### Screening crystals that contain oxygen for a desired band gap

Among 12 crystals that contain oxygen, one with a band gap of 6.92 eV within 0.20 eV is sought. Candidates are calculated one after the other with HSE06 using the unnamed plane-wave code. For each candidate, the volume per atom has been determined in previous calculations, as summarised in the table below.

| candidate | structure | volume per atom (Å³) |
|---|---|---|
| TeO2 | P2_12_12_1 | 16.4 |
| Ba3Zr2TiO9 | P-3m1 | 14.0 |
| YAl3O6 | R3 | 9.6 |
| MgVO3 | Cmcm | 13.8 |
| LaLuGa2O6 | R32 | 11.3 |
| HfTiZn2O6 | R3 | 10.9 |
| BaTiO3 | R-3 | 14.3 |
| LaWO4 | Cmmm | 14.3 |
| La2MnZnO6 | R-3 | 11.8 |
| SrNb6O16 | Amm2 | 12.8 |
| Y2O3 | Pnma | 12.7 |
| Sb2SeO2 | I4/mmm | 16.7 |

As earlier results for crystals that contain oxygen show, those with a larger volume per atom mostly have a smaller band gap, and this relationship informs the order in which candidates are examined.

1. Starting with La2MnZnO6, the calculated band gap is 3.38 eV.
2. To raise the result, a candidate with a smaller volume per atom is selected, namely YAl3O6 (9.6 Å³). It yields 6.93 eV.

The deviation from the target lies within the tolerance. This crystal is accordingly the one sought, found after two runs.